Exercise: which of 12 crystals of space group Pm that contain germanium has a density of 7.9 g/cm³, within 0.2 g/cm³? The density is calculated with PBEsol in GPAW 26.7.0, one candidate at a time. Each candidate comes with a known mean atomic mass, shown in the table.

```json
[
  {"candidate": "CoNi3SiGe3", "mean atomic mass (u)": 60},
  {"candidate": "CoCuSiGe", "mean atomic mass (u)": 56},
  {"candidate": "Ti2Ta2Si3Ge", "mean atomic mass (u)": 77},
  {"candidate": "ZrTaSiGe", "mean atomic mass (u)": 93},
  {"candidate": "Si5GeSnC5", "mean atomic mass (u)": 33},
  {"candidate": "Ni2PdPtSi2Ge2", "mean atomic mass (u)": 78},
  {"candidate": "TiNi2PdGe4", "mean atomic mass (u)": 70},
  {"candidate": "Ge2TeS", "mean atomic mass (u)": 76},
  {"candidate": "Hf2Si2GeSnN8", "mean atomic mass (u)": 51},
  {"candidate": "PdIr3Si3Ge", "mean atomic mass (u)": 105},
  {"candidate": "Si3Ge8Sn6C3", "mean atomic mass (u)": 71},
  {"candidate": "GeSn2C", "mean atomic mass (u)": 81}
]
```

To choose, we look at earlier results for crystals of space group Pm that contain germanium. There, a higher density mostly goes with a higher mean atomic mass.

Start with PdIr3Si3Ge. Its density is 12.0 g/cm³. The value is above the target. The next candidate should have a lower mean atomic mass. We take TiNi2PdGe4, whose mean atomic mass is 70 u. The result is 7.9 g/cm³. This crystal meets the target of 7.9 g/cm³. We stop after two runs.